For MnB (Cmcm), the biaxial strain in the (010) plane that gives a Fermi velocity of 3.455 ×10⁵ m/s, within 0.020 ×10⁵ m/s, is sought with r2SCAN calculations in VASP 6.6.1. The structures used here were relaxed with PBEsol in advance. Runs can be made at -1.6, -0.8, 0, +0.8 and +1.6 % and at no other settings.

Run one: -1.6 %, with 3.658 ×10⁵ m/s. The first run used the extreme setting and gave a value that is too high, so only settings on one side remain. The next is -0.8 %, which gives 3.564 ×10⁵ m/s. A straight line through the last two runs reaches the target at about +0.13 %. The nearest available setting, 0 %, gives 3.458 ×10⁵ m/s. The result lies within tolerance, and the search is complete after three runs.